Here the question is at what share of Cd replaced by Zn the longitudinal speed of sound of CdTe (zinc blende) comes to 3.73 km/s within 0.03 km/s, and it is answered by LDA calculations run in the unnamed plane-wave code. At 0, 25, 50, 75 and 100 %, and at no other setting, runs could be performed.

A value of 3.90 km/s is obtained in the first run, at 100 %.

At the outermost setting the value already exceeded the target, which leaves settings on one side only. Of these, 75 % is run next, with a result of 3.72 km/s.

That is close enough to 3.73 km/s, and the search concludes after two runs.

To obtain 3.73 km/s exactly, interpolation between the runs suggests a setting of about 76.4 %.